The question is which of 8 crystals of space group Pmm2 that contain sulfur has a minimum direct gap of 2.128 eV, within 0.070 eV. The minimum direct gap is calculated with GLLB-SC in GPAW 26.7.0, one candidate at a time. Structural relaxation preceded these calculations and used PBEsol. For all candidates, the mean atomic mass is available beforehand:

| candidate | mean atomic mass (u) |
|---|---|
| Zn4TeSe2S | 72.39 |
| ZnCdSeS | 72.21 |
| BeCd2HgS4 | 70.33 |
| Zn6Te2SeS3 | 68.55 |
| MgZnSeS | 50.18 |
| MgZr2PbS6 | 60.63 |
| Cd6Te2SeS3 | 92.07 |
| Mg3ZnSeS3 | 39.18 |

For crystals of space group Pmm2 that contain sulfur, earlier results link a higher mean atomic mass with a smaller minimum direct gap in most cases, which indicates where to look next.

For MgZnSeS, the first candidate, the result is 3.752 eV. This is too high, so a crystal with a higher mean atomic mass is next: Zn4TeSe2S, with 72.39 u. It gives 2.041 eV. A straight line through the last two results puts the target at a mean atomic mass of about 71.26 u. Of the remaining candidates, BeCd2HgS4 comes nearest with 70.33 u and gives 2.075 eV. BeCd2HgS4 meets the target with 2.075 eV, after three runs.